This search determined the biaxial strain in the (001) plane at which the volume per atom of CuAg11Sn4 (Amm2) equalled 19.147 Å³ within 0.020 Å³, using PBE in VASP. The available settings were limited to 0, +0.8, +1.6 and +2.4 %, and no runs were made at other values.

The search began at 0 %, where the calculation gave 19.050 Å³. The value so far was too low. Since stretching a crystal usually gives it more volume, the next run used +1.6 %, which gave 19.238 Å³. From the last two runs, a linear estimate placed the target at roughly +0.83 %. The nearest setting available was +0.8 %, which gave 19.139 Å³. This was within the tolerance, and the search ended.